# A target formation energy among crystals of four elements

This entry looks for a formation energy of -1.010 eV/atom, to within 0.040 eV/atom, among 12 crystals of four elements, calculating one candidate at a time with PET-OMat-S in UPET.

Already available for every candidate is the mean atomic mass, listed here.

```
candidate            mean atomic mass (u)
Hf4Mo3C3N4 (I4mm)                    78.1
Fe2Ni3PdPt2 (Pmm2)                   98.0
Ba2Mg4Pb3Sb (P-4m2)                 111.5
Sc3AlInN5 (C2/c)                     34.7
BaTiH2S2 (Pmm2)                      41.9
HfW2MoN4 (Pm)                        87.3
InPd2BiSb2 (R3m)                    130.0
AlSbAsP (R3m)                        63.7
Zn2Cd3SeS4 (R3m)                     67.5
Na6LiAgS4 (C2/m)                     31.7
FeCoNiPt (R3m)                       92.1
Ag4Bi4Se7S (R3m)                    115.8
```

Guiding the choice: in earlier results for crystals of four elements, those with a higher mean atomic mass mostly had a higher formation energy. First candidate: HfW2MoN4, with a formation energy of -0.684 eV/atom. Too high. Next is AlSbAsP, which has a lower mean atomic mass (63.7 u), giving -0.082 eV/atom. Against expectation, AlSbAsP lands further from the target. Clearly mean atomic mass is not the only factor, and the search continues. With the value too high, Na6LiAgS4 comes next for its lower mean atomic mass of 31.7 u, and it gives -0.990 eV/atom. This is the crystal we were looking for, so the search stops here.